The question is at which biaxial strain in the (001) plane the mean nearest-neighbour distance of HfN (rock salt) reaches 2.256 Å, within 0.001 Å. We answer it with PBE calculations in the unnamed code. Only the settings 0, +0.75, +1.5 and +2.25 % can be used here, so any value in between has to be judged from these runs.

Run 1 is at +0.75 % and yields 2.268 Å.

The value is above the target. With only one point we cannot tell the direction, so we try +2.25 %, which gives 2.255 Å.

This falls inside the tolerance, so no further runs are needed. In total the search took two runs.